Which of 11 crystals that contain cadmium reaches a volume per atom of 17.40 Å³, within 0.60 Å³? Candidates are calculated one after another with MS-B86bl in VASP 6.6.1.

Known mean atomic mass for all candidates is listed below.

```
candidate         structure  mean atomic mass (u)
CdCN2                  R-3m                    38
KCdF3      cubic perovskite                    42
CsCdF3     cubic perovskite                    60
CdTe              rock salt                   120
SrCdO2               P4/mmm                    58
CdSe                    R3m                    96
Zn2CdC3N6              C2/m                    30
ZnCd2C3N6              C2/m                    34
CdS                     R3m                    72
CdS                wurtzite                    72
RbCdF3     cubic perovskite                    51
```

In earlier results for crystals that contain cadmium, the mean atomic mass and the volume per atom mostly rise together. A candidate with a higher mean atomic mass is therefore expected to have a larger volume per atom.

1. The search starts with CdS (R3m): volume per atom is 26.04 Å³.
2. ZnCd2C3N6 follows, chosen for its lower mean atomic mass of 34 u. Result: 12.81 Å³.
3. The last two results, joined by a straight line, point to a mean atomic mass of about 47 u. Next is RbCdF3 (51 u): 18.52 Å³.
4. From a straight line through the last two points, the target lies at a mean atomic mass of roughly 48 u. KCdF3, with 42 u, comes closest and gives 18.10 Å³.
5. The result is above target. Next is CdCN2, with a lower mean atomic mass of 38 u, giving 13.80 Å³.

The results and the guiding rule place the required mean atomic mass between 38 u and 42 u, for a target of 17.40 Å³. No remaining candidate has a mean atomic mass in that range, so the search ends here. The nearest value obtained was 18.10 Å³, for KCdF3.